## Looking through crystals that contain tin for a target band gap

Among 10 crystals that contain tin, one with a band gap of 4.16 eV, within 0.20 eV, is wanted. The calculations are done with HSE06 in VASP, candidate by candidate. For the structure relaxation, PBEsol was used, which is not the method behind the values shown here.

The table below lists the mean atomic mass of each candidate, which is already known.

| candidate | mean atomic mass (u) |
|---|---|
| Sn6Te3SeS4 (P1) | 93 |
| Si2SnO6 (C2) | 30 |
| Ge3Sn2TeSe2S2 (Cm) | 80 |
| SnF2 (P4_12_12) | 52 |
| CsRbSnI6 (P4_2/mmc) | 122 |
| SiSn3Se8 (C2/m) | 85 |
| SiGe2SnO8 (Cmmm) | 35 |
| HfSi2SnO8 (I-4m2) | 40 |
| Zr2HfSnO8 (P-1) | 51 |
| Sn3TeSeS2 (P-1) | 90 |

We can narrow the search with a trend seen in earlier results for crystals that contain tin: those with a higher mean atomic mass mostly have a smaller band gap. A first calculation for Ge3Sn2TeSe2S2 gives 0.60 eV. The value falls short of the target, so we go to a lower mean atomic mass. For Si2SnO6 (mean atomic mass 30 u), the result is 5.22 eV. Drawing a straight line through the previous two points, the target should be near a mean atomic mass of 41 u. The nearest remaining candidate is HfSi2SnO8, at 40 u, which gives 4.64 eV. From a linear estimate, a mean atomic mass of about 48 u should hit the target. Of the remaining crystals, Zr2HfSnO8 is closest at 51 u, and its result is 4.31 eV. That is close enough to 4.16 eV, and the search among the crystals is complete.